Search over pressure for the wanted density of KF (rock salt)

We want the pressure at which the density of KF (rock salt) comes to 2.575 g/cm³, give or take 0.030 g/cm³, and we are finding it with PET-MAD-S 1.6 in UPET. For now, the set of settings we can run is limited to 0, 4, 8 and 12 GPa.

First up is the run at 4 GPa, which gives 2.806 g/cm³. So far the result is too high. Since pressure raises the density, we moved to 0 GPa next, and that gave 2.562 g/cm³. That is within the tolerance, so the search ends here after two runs. Between the runs, the value would hit exactly 2.575 g/cm³ at roughly 0.21 GPa, going by interpolation.